Here is how I looked for the strain along [100] under uniaxial stress that brings the volume per atom of Ga2SiS (I-42d) to 21.528 Å³, within 0.009 Å³. All runs used r2SCAN-L in VASP 6.6.1. Runs are possible at -1, 0, +1 and +2 % and at no setting in between.

Starting at 0 %, the calculation gave 21.589 Å³.
With the current value too high, and given that stretching a crystal usually gives it more volume, the sensible next step was -1 %. It produced 21.523 Å³.
Since that falls inside the tolerance, no further runs were needed. In total it took two runs.